Adjusting thickness of a film with (0001) faces to reach a specified mean nearest-neighbour distance in In2O3 (R-3c)

Which thickness of a film with (0001) faces gives In2O3 (R-3c) a mean nearest-neighbour distance of 2.096 Å, to within 0.001 Å? This is determined by calculations with MACE-MPA-0+D3(BJ) in MACE. Runs are possible at 7.3, 9.7, 12.1 and 14.5 Å only.

A first calculation at 14.5 Å yields 2.109 Å. Because the first run sat at the edge of the range and its value was too high, the search can only move in one direction. 9.7 Å is next and yields 2.096 Å. This matches the target within tolerance. Two runs in total.